## Selection of a crystal from crystals of three elements for a set minimum direct gap

The question addressed was which of 12 crystals of three elements would have a minimum direct gap of 6.2 eV with a tolerance of 0.2 eV. Calculations with PBEsol in VASP were performed on one candidate at a time. For each candidate, the formation energy obtained in earlier calculations is listed in the table that follows.

| candidate | structure | formation energy (eV/atom) |
|---|---|---|
| Si2Bi2O7 | Fd-3m | -1.988 |
| LuYF6 | P2/m | -4.147 |
| ZnPb3Se4 | P3m1 | -0.371 |
| Sr2PI | R-3m | -1.521 |
| CsSrF3 | cubic perovskite | -3.427 |
| Y2AlN3 | R3 | -1.471 |
| Ca2AsI | R-3m | -1.498 |
| NaAsF4 | Pmn2_1 | -2.236 |
| Al4GaP5 | R3m | -0.539 |
| CaCd2P2 | P-3m1 | -0.585 |
| MgWO4 | Cmcm | -2.430 |
| Zn4CdO5 | Imm2 | -1.378 |

For crystals of three elements, previous results indicated that the formation energy and the minimum direct gap mostly moved in opposite directions, those with a higher formation energy having a smaller minimum direct gap. This informed the selection.

The search began with MgWO4, which gave a minimum direct gap of 4.7 eV. To raise the result, a candidate with a lower formation energy was selected, namely CsSrF3 (-3.427 eV/atom). It gave 6.3 eV. This crystal matched the target of 6.2 eV, and the search ended after two runs.